Using VASP with HSE06, the minimum direct gap is calculated for candidates from 11 crystals of space group I-4m2, one at a time, until one reaches 3.57 eV within 0.10 eV. The geometries used here are not relaxed with the same method as the properties. They come from an earlier relaxation with r2SCAN.

The search is guided by the mean atomic mass, which is already known for all candidates:

| candidate | mean atomic mass (u) |
|---|---|
| Lu2H2C | 72.8 |
| Sc3Si2N3O4 | 24.8 |
| Ga2BP3 | 40.5 |
| TaAlSiGeO8 | 36.4 |
| Al2GaBiAs2 | 80.4 |
| AlGa2As3 | 65.2 |
| Al3As2N | 40.8 |
| Ga2InSb2As | 95.5 |
| Sc2GeTe4 | 96.1 |
| In3SbAs2 | 102.7 |
| Ga2InAsP2 | 65.2 |

Earlier results for crystals of space group I-4m2 show that those with a higher mean atomic mass mostly have a smaller minimum direct gap, and this guides the choice of candidates. In3SbAs2 is taken first, and its minimum direct gap is 0.21 eV. With the value below the target, a candidate with a lower mean atomic mass is needed, and Al3As2N (40.8 u) gives 0.99 eV. Since the result is below the target, Sc3Si2N3O4 is chosen next for its lower mean atomic mass of 24.8 u. Its result is 3.51 eV. This crystal is therefore the one being looked for.